The share of In replaced by Al at which the volume per atom of In2O3 (R-3c) equals 8.7 Å³ within 0.2 Å³ is sought. Calculations are carried out with PBEsol+D3 in GPAW 26.7.0. Calculations can be performed only at 0, 25, 50, 75 and 100 %.

Starting at 25 %, the first result is 11.4 Å³.
This value is above the target. Since the direction of the required change cannot be inferred from a single run, a second run is made at 50 %, which gives 10.2 Å³.
A straight line through the last two runs reaches the target at about 81 %. The nearest available setting, 75 %, is used next and gives 9.4 Å³.
From a linear estimate based on the last two results, the target is expected near 97 %. The closest setting that can be used is 100 %, where 8.6 Å³ is obtained.
The target is thereby met within the tolerance, so no further runs are made.